For Lu2Ge2O5 (P-3m1) we are looking for the pressure that gives a minimum direct gap of 0.797 eV, with a tolerance of 0.010 eV. The calculations use PBE in the unnamed plane-wave code. The settings we can run are 0, 1.5, 3, 4.5 and 6 GPa, and those are the only ones available to us.

We begin at 0 GPa, which gives 0.999 eV. Since the first run sat at one end of the range and its value was already too high, there is only one direction left to go. So we move to 3 GPa, which gives 0.835 eV. Closer, but not there yet. Going further, to 6 GPa, gives 0.759 eV. From the last two runs, a linear estimate says about 4.5 GPa. We go to 4.5 GPa, as close as we can get, and the result is 0.794 eV. This result is close enough to the target of 0.797 eV, which ends the search.